### Selecting from crystals of space group P4/mmm by their transverse speeds of sound

The aim of this search is to find which of 11 crystals of space group P4/mmm has a transverse speed of sound of 2.440 km/s, within 0.070 km/s. The transverse speed of sound is calculated with MACE-MPA-0 in MACE 0.3.16 for one candidate at a time. For each candidate, the mean nearest-neighbour distance is already known from earlier calculations. These values are listed below.

| candidate | mean nearest-neighbour distance (Å) |
|---|---|
| TiAlN2 | 2.08 |
| TiRu2Mo | 2.64 |
| TiPbSO2 | 2.25 |
| Al2RhMo | 2.63 |
| Al2Pd9Ge | 2.76 |
| MnAl5Co2Ni2 | 2.49 |
| KHf2BiO6 | 2.22 |
| FeCo2Ni | 2.51 |
| MgSnTe2 | 3.10 |
| Ba2Zr3PbO9 | 2.29 |
| AlCuAg2 | 2.79 |

The choice was guided by a trend seen in earlier results for crystals of space group P4/mmm, namely that a larger mean nearest-neighbour distance mostly comes with a lower transverse speed of sound.

Starting with FeCo2Ni, the calculated transverse speed of sound is 3.036 km/s.

With the result too high, Al2RhMo is chosen next for its larger mean nearest-neighbour distance of 2.63 Å. It gives 3.204 km/s.

The calculation for Al2RhMo departs from the expected trend and moves away from the target. This indicates that other factors besides the mean nearest-neighbour distance play a part. The search continues with the remaining candidates. With the result too high, AlCuAg2 is chosen next for its larger mean nearest-neighbour distance of 2.79 Å. It gives 2.031 km/s.

A linear estimate from the two most recent results places the target near a mean nearest-neighbour distance of 2.73 Å. Among the crystals left, Al2Pd9Ge, with 2.76 Å, is closest and yields 2.394 km/s.

Since this lies within the tolerance, the crystal in question is the one sought, and the search stops after four runs.